For Li2NbBiO6 (R-3), which pressure gives a minimum direct gap of 3.203 eV within 0.020 eV? Calculations with HSE06@PBE in GPAW answer this. The crystal structures were relaxed beforehand with PBE. We can run at 0, 2, 4, 6 and 8 GPa and at no other setting.

Run 1 at 0 GPa gives 2.984 eV. Too low on the first run, which used an end setting. The remaining settings all lie on one side. Next: 2 GPa. Result: 3.092 eV. The last two points, joined by a straight line, hit the target near 4.1 GPa. Next run: 4 GPa. Result: 3.191 eV. The target was 3.203 eV. This result is within the tolerance, so the search stops.